### The volume per atom of Sc3V3Tl2C2 (P-4m2) as a function of biaxial strain in the (110) plane

This exercise finds the biaxial strain in the (110) plane giving Sc3V3Tl2C2 (P-4m2) a volume per atom of 15.975 Å³, within 0.020 Å³. All runs are PBE calculations in VASP 6.6.1. The calculations can be set up for the following settings and no others: -1, -0.5, 0, +0.5 and +1 %.

A first run at +0.5 % returns 16.292 Å³. The value so far is too high. Since stretching a crystal usually gives it more volume, the next run uses -0.5 %. It gives 16.073 Å³. The last two runs define a line that meets the target near -0.95 %. Running at -1 %, the nearest setting, gives 15.966 Å³. The deviation from the target of 15.975 Å³ is within the tolerance, so no further runs are needed.